Calculations with PBEsol in VASP 6.6.1 seek the pressure at which the maximum zone-centre phonon frequency without LO shift of NaH (rock salt) equals 630 cm⁻¹, within 20 cm⁻¹. Calculations are available only at 0, 3, 6 and 12 GPa.

A first calculation at 0 GPa yields 527 cm⁻¹.

A result that is too low at an extreme setting leaves settings on one side only. The search therefore continued with 3 GPa. This run gave 631 cm⁻¹. The result lies within the tolerance. No further runs were needed.